Goal: pick, from 10 crystals that contain oxygen, a crystal with a maximum zone-centre phonon frequency without LO shift of 969.30 cm⁻¹ within 10.00 cm⁻¹. The maximum zone-centre phonon frequency without LO shift comes from rigid-ion Morse runs in LAMMPS, one candidate at a time. The following table gives the bulk modulus of the candidates, taken from earlier calculations.

```
candidate          bulk modulus (GPa)
TiNi4SiO8 (F-43m)              179.59
BaSrZrSnO6 (Pmmm)              166.50
BaZrTi2O7 (Imma)               162.05
Mg4ZnO5 (I4/m)                 172.35
Zr2SiSnO8 (Cmm2)               255.20
ZnO (wurtzite)                 150.65
Mg4MnO5 (R-3m)                 159.41
NiSnO3 (R3c)                   187.14
Ca3Zn2O5 (R-3m)                134.94
ZnGe2O5 (Cmcm)                 191.37
```

Earlier results for crystals that contain oxygen show that a higher bulk modulus mostly goes with a higher maximum zone-centre phonon frequency without LO shift. This guides the choice of the next candidate.

We start with TiNi4SiO8, which gives 880.85 cm⁻¹.

The value undershoots, so we select ZnGe2O5, whose bulk modulus of 191.37 GPa is higher. This gives 942.29 cm⁻¹.

Below target. Next comes Zr2SiSnO8, with a higher bulk modulus (255.20 GPa), and the result is 970.41 cm⁻¹.

That result matches the target within the tolerance, and this crystal is the one the search looks for.